## Selection of a crystal with a given elastic constant C11 from crystals of three elements

It is to be determined which of 12 crystals of three elements reaches an elastic constant C11 of 318 GPa, with a tolerance of 10 GPa. The calculations are run one candidate at a time in UPET 0.3.1, with PET-OMat-S. From earlier calculations, the following values of mean nearest-neighbour distance are available for the candidates:

```json
[
  {"candidate": "MnCo6O8", "structure": "Fm-3m", "mean nearest-neighbour distance (Å)": 2.0460},
  {"candidate": "AlFe6Si", "structure": "R-3m", "mean nearest-neighbour distance (Å)": 2.4116},
  {"candidate": "Fe2Co7Pt", "structure": "P3m1", "mean nearest-neighbour distance (Å)": 2.4744},
  {"candidate": "Zn3SeS2", "structure": "I-4m2", "mean nearest-neighbour distance (Å)": 2.3869},
  {"candidate": "CrFeGe", "structure": "P6_3/mmc", "mean nearest-neighbour distance (Å)": 2.4728},
  {"candidate": "TiMoC", "structure": "I-4m2", "mean nearest-neighbour distance (Å)": 2.0496},
  {"candidate": "SiGe4Sn3", "structure": "P-43m", "mean nearest-neighbour distance (Å)": 2.5553},
  {"candidate": "NiSnTe2", "structure": "R-3m", "mean nearest-neighbour distance (Å)": 2.7932},
  {"candidate": "AlCo2Ag", "structure": "Heusler", "mean nearest-neighbour distance (Å)": 2.5661},
  {"candidate": "Cu7Ag2Pd3", "structure": "P-4m2", "mean nearest-neighbour distance (Å)": 2.6376},
  {"candidate": "Hf5SiN8", "structure": "F-43m", "mean nearest-neighbour distance (Å)": 2.0126},
  {"candidate": "Ti4MoN5", "structure": "R-3m", "mean nearest-neighbour distance (Å)": 2.1246}
]
```

Earlier results for crystals of three elements show that those with a larger mean nearest-neighbour distance mostly have a lower elastic constant C11. This was used to guide the choice of candidates. The search is started with TiMoC. Its elastic constant C11 is found to be 399 GPa. The value lies above the target, and a candidate with a larger mean nearest-neighbour distance is taken: Ti4MoN5 (2.1246 Å), which gives 448 GPa. With Ti4MoN5, the result moved away from the target instead of toward it. The mean nearest-neighbour distance is evidently not all that counts, and further candidates are tried. With the result above the target, AlFe6Si is calculated next, as its mean nearest-neighbour distance of 2.4116 Å is larger. This yields 313 GPa. With this, the sought crystal is found, and no further candidates were calculated.